Adjusting share of Rh replaced by Ni to reach a target lattice parameter a in Rh (fcc)

The question is at which share of Rh replaced by Ni the lattice parameter a of Rh (fcc) reaches 3.6189 Å, within 0.0200 Å. Calculations with SevenNet-0 in SevenNet 0.13.0 are used to answer it. Only the settings 0, 25, 50, 75 and 100 % were available for the calculations.

The initial run at 50 % returned 3.7096 Å. As the value is too high and the direction is not yet known, a second point was calculated at 0 %. The result was 3.8491 Å. A straight line through the last two runs reaches the target at about 83 %. The nearest available setting, 75 %, gave 3.6139 Å. This result falls within the accepted tolerance around the target of 3.6189 Å. No further setting was tested.